Finding the share of Zr replaced by Hf that gives ZrTiH2 (Pm) a chosen mean nearest-neighbour distance

Using vdW-DF-cx in SIESTA 5.4.2, I searched for the share of Zr replaced by Hf at which ZrTiH2 (Pm) has a mean nearest-neighbour distance of 1.906 Å, within 0.001 Å. Only the settings 0, 33.3, 66.7 and 100 % are open to calculation here.

My first run was at 66.7 %, and the result is 1.904 Å. Since the result is too low and one run cannot show the direction, I ran a second calculation at 0 %. The result is 1.909 Å. Drawing a straight line through the last two points puts the target at about 40 %. At 33.3 %, the closest available setting, the result is 1.906 Å. This is within the tolerance, so I ended the search here.